The question here is which of the 10 crystals of space group I-4m2 comes to a bulk modulus of 302.5 GPa, to within 8.0 GPa. Calculations are done one candidate at a time, with PET-MAD-S 1.6 in UPET. The candidates and their volumes per atom, as obtained in earlier calculations, are as follows:

```
candidate,volume per atom (Å³)
GaIn2As2N,21.781
AlGa4As5,22.845
Ga5AsN4,13.183
AlB2N3,7.267
VWC,11.717
Si3Ge5Sn2,24.140
In3Sb2P,31.625
Ga2InB2N5,9.572
Ge4Sn,25.384
W2Ge3C5,12.334
```

Earlier work on crystals of space group I-4m2 suggests that their volumes per atom and bulk moduli mostly move in opposite directions, a larger volume per atom going with a lower bulk modulus. That guided the selection here. First candidate: GaIn2As2N, 77.2 GPa. With the result too low, the next choice is AlB2N3, which has a smaller volume per atom (7.267 Å³). The calculation gives 297.3 GPa. The search ends with this crystal, whose result is within the tolerance.